The question addressed here is at which share of Ti replaced by In the density of Ti2O3 (R-3c) reaches 4.82 g/cm³, within 0.10 g/cm³, and it is answered by PBE calculations in the unnamed code. Calculations are available only at 0, 25, 50, 75 and 100 %, so the answer can be given only in terms of these settings.

The first setting tried is 0 %, which gives 4.54 g/cm³. The opening run used a setting at the limit of the range, and its value turned out to be too low. This left only one side of the range open, so the search moved on to 25 %, where the value was 5.18 g/cm³. The search ends without a setting that meets the tolerance. The target of 4.82 g/cm³ lies between the results at the neighbouring settings 0 % and 25 %, yet neither comes close enough, the nearer being 0 % with 4.54 g/cm³. A straight line between the two results would reach the target at about 11 %.